We look for the share of In replaced by Al that brings the film height of GaIn5Te3Se3 (single layer) to 5.27 Å within 0.02 Å, using r2SCAN in GPAW. The set of possible settings consists of 0, 20, 60, 80 and 100 % and nothing in between.

We start at 20 % and obtain 5.48 Å. Since the value is too high and the direction unknown, we add a run at 60 %. It returns 5.35 Å. The last two runs, joined by a straight line, reach the target near 85 %. The run at 80 %, the nearest setting, returns 5.27 Å. This matches the target 5.27 Å within the tolerance, so no further run is needed. The search uses three runs.